**A wanted density for Ga2Pt (antifluorite): finding the right share of Ga replaced by Al**

A value of the share of Ga replaced by Al is looked for at which the density of Ga2Pt (antifluorite) lies within 0.100 g/cm³ of 8.854 g/cm³. The calculations are done in MACE with MACE-MPA-0. The choice of settings is limited, since a run can be set up only at 0, 12.5, 50, 75 and 100 %.

The search is started at 75 %, where 8.529 g/cm³ is obtained. This value is too low. From a single run it cannot be told in which direction to go, so a second run is made at 100 %. It gives 7.922 g/cm³. By a linear estimate through the last two points, about 62 % would be needed. The run is therefore made at 50 %, the nearest available setting, and gives 9.137 g/cm³. For the target of 8.854 g/cm³, the two neighbouring settings 50 % and 75 % bracket the value, but each misses it by more than the tolerance. The closest result is therefore taken: 9.137 g/cm³, obtained with 50 %. A linear estimate places the target at about 62 %.

In the following table, the runs are shown in the sequence in which they were made.

\begin{tabular}{lr}
\hline
share replaced (\%) & density (g/cm³) \\
\hline
75 & 8.529 \\
100 & 7.922 \\
50 & 9.137 \\
\hline
\end{tabular}